Which of 10 crystals that contain aluminium has a Debye temperature of 784.23 K, to within 20.00 K, is determined by calculating one candidate after another with LDA in the unnamed code. For each candidate, the volume per atom has been obtained in earlier calculations. These values are collected in the table below.

\begin{tabular}{lrr}
\hline
candidate & structure & volume per atom (Å³) \\
\hline
ScAl2InN4 & Pmmm & 10.07 \\
Sc2AlInN4 & Pmmm & 10.58 \\
YScAl2O6 & R3 & 10.23 \\
Al4PN3 & P-43m & 12.32 \\
AlAs & wurtzite & 22.29 \\
MnAlNiAu & Pmmm & 12.89 \\
MnAlNiIr & Pmmm & 12.36 \\
NbAlSiGeO8 & I-4m2 & 9.90 \\
Al3Fe5 & Cmmm & 10.79 \\
ScAl2GaO6 & R3 & 9.29 \\
\hline
\end{tabular}

Among crystals that contain aluminium, earlier results indicate that the Debye temperature is mostly lower where the volume per atom is larger. This trend was used in selecting candidates. The first candidate is YScAl2O6, for which a Debye temperature of 694.08 K is obtained. Since the value is too low, the search moves to a smaller volume per atom. For ScAl2GaO6, with 9.29 Å³, 764.99 K is obtained. This crystal is thus the one sought, and no further candidates were calculated. In total, two runs were made.